For AlBPN (P3m1), the strain along [11-20] under uniaxial stress that gives a transverse strain of 0.138 %, within 0.020 %, is sought with PET-OMat-S calculations in UPET. The search is limited to runs at -1, -0.5, +0.5 and +1 %.

The first run, at +1 %, gives -0.161 %. So far the result is too low, and a crystal that is stretched in one direction usually shrinks across it. The search therefore moves to +0.5 %: -0.083 %. A straight line through the last two runs reaches the target at about -0.92 %. The nearest available setting, -1 %, gives 0.146 %. That is close enough to 0.138 %, within tolerance, so no further run is made.

All runs, in the order made:

```
strain (%)	transverse strain (%)
1	-0.161
0.5	-0.083
-1	0.146
```